### PbS (rock salt): finding the shear strain between [001] and [110] that gives the wanted band gap

We want the band gap of PbS (rock salt) to be 0.632 eV, give or take 0.010 eV. The setting we change is the shear strain between [001] and [110]. Each run is a G0W0@PBE calculation in ABINIT. Before these calculations, the structures had been relaxed with PBE. The calculations can be done at 0, +1.2, +2.4 and +3.6 %. No other settings are available.

First run: at 0 %, we get 0.786 eV. Since the first setting was at the end of the list and gave a value that is too high, the remaining settings all lie on one side. We take +2.4 %. The result is 0.629 eV. The search ends here, after two runs, since this result meets the target within the tolerance.